To find the shear strain between [110] and [001] that brings the minimum direct gap of CaS (rock salt) to 3.019 eV, within a tolerance of 0.010 eV, a sequence of PBE calculations was run with GPAW. It should be kept in mind that the available settings are limited to 0, +2.25, +4.5 and +6.75 %.

A calculation at +4.5 % provides the starting value of 3.082 eV. Being too high, the value calls for a second run to find the direction, and at +6.75 % this yields 3.012 eV. This value is within the tolerance of the target, so no further runs were needed, and the search was complete after two runs.